For FeCo6Pt7 (P4/mmm), I need the biaxial strain in the (001) plane that brings the density to 15.595 g/cm³, within 0.010 g/cm³. The runs use MACE-MPA-0 in MACE 0.3.16. I can only run the calculation at -1.5, -1, -0.5 and 0 %.

Starting point 0 %. Result: 15.472 g/cm³. I need to correct a value that is too low. Given that stretching a crystal usually lowers its density, the setting to try is -0.5 %. It yields 15.532 g/cm³. From a straight line through the last two runs: about -1.03 %. Next run at -1 %, the closest I can use. Result: 15.599 g/cm³. That meets the target of 15.595 g/cm³, and I end the search.

The runs described above, in the order they were made:

| strain (%) | density (g/cm³) |
|---|---|
| 0 | 15.472 |
| -0.5 | 15.532 |
| -1 | 15.599 |